## Finding the biaxial strain in the (0001) plane that gives Ag3AsSe3 (R3c) the desired band gap

The aim here is to find the biaxial strain in the (0001) plane at which the band gap of Ag3AsSe3 (R3c) reaches 1.48 eV within 0.01 eV, using HSE06@PBE calculations in GPAW. Before these calculations, all structures were relaxed with PBE. Runs are available at -3, -2, -1 and 0 % and at no other settings, which means the setting in question can only be one of these.

The first run, at 0 %, gives 1.50 eV. The first run sat at one end of the available settings, and its value came out too high. That left settings on one side only, so the search moved to -1 %, which gave 1.44 eV. The settings -1 % and 0 % sit next to each other and their results enclose 1.48 eV, but both fall outside the tolerance. Of the two, 0 % comes closest, at 1.50 eV. A straight line drawn between the results meets the target at roughly -0.3 %.